### Screening of crystals of space group I4/m for density of states near the Fermi level

The objective is to find, among 10 crystals of space group I4/m, a crystal whose density of states near the Fermi level is 0.26 states/eV per atom within 0.03 states/eV per atom. Each candidate is calculated separately with r2SCAN in VASP 6.6.1. The following table summarises the mean nearest-neighbour distance of the candidates, taken from earlier calculations.

| candidate | mean nearest-neighbour distance (Å) |
|---|---|
| NbSnPb2O6 | 2.16 |
| Sr2NbRuO6 | 2.12 |
| Sr2ZrNbO6 | 2.15 |
| Sr2ZrRuO6 | 2.13 |
| Ag4Mo | 2.90 |
| Sr2NbSnO6 | 2.14 |
| Sr2ZrTaO6 | 2.15 |
| Au4Mo | 2.84 |
| AlPt4 | 2.72 |
| Nb5Te4 | 2.81 |

Within crystals of space group I4/m, earlier results show a higher density of states near the Fermi level for most of those with a larger mean nearest-neighbour distance. This serves as a guide in choosing among the candidates. The search begins with Sr2NbSnO6. Its density of states near the Fermi level is calculated as 0.21 states/eV per atom. To raise the result, the next crystal has a larger mean nearest-neighbour distance: Sr2ZrNbO6, at 2.15 Å. Its calculation gives 0.24 states/eV per atom. This crystal matches the target of 0.26 states/eV per atom within the tolerance. The search ends after two runs.